**Finding the strain along [1-100] under uniaxial stress that gives TaWTe2Se2 (P-6m2) the wanted density**

The question is simple to state: what strain along [1-100] under uniaxial stress gives TaWTe2Se2 (P-6m2) a density of 8.688 g/cm³, to within 0.007 g/cm³? Calculations with optB88-vdW in CP2K 2026.2 provide the answer. For this question, I am limited to -3, -2, -1 and 0 %.

My first run is at 0 %. The result is 8.635 g/cm³. My result is too low at this point. Since stretching a crystal usually lowers its density, the next setting should be -1 %. It gives 8.684 g/cm³. With this I have reached 8.688 g/cm³ within the tolerance, after two runs in all.